# Finding the biaxial strain in the (001) plane that gives Mg2CdHgTe4 (Cm) a chosen density

We ask at which biaxial strain in the (001) plane the density of Mg2CdHgTe4 (Cm) reaches 5.284 g/cm³, within 0.006 g/cm³, and answer with PBEsol calculations in VASP. Runs are available at -1.5, -0.75, 0, +0.75 and +1.5 % and at no other setting, so the answer must be one of these.

Our first setting is 0 %. It gives 5.342 g/cm³. The last value is too high, and stretching a crystal usually lowers its density. So we step to +0.75 %, where the calculation returns 5.312 g/cm³. If we draw a straight line through the last two results, it hits the target near +1.45 %. At +1.5 %, the nearest setting, we obtain 5.283 g/cm³. The result matches 5.284 g/cm³ within the tolerance, which ends the search.

We now collect the runs above in one table, keeping the order in which they ran.

| strain (%) | density (g/cm³) |
|---|---|
| 0 | 5.342 |
| 0.75 | 5.312 |
| 1.5 | 5.283 |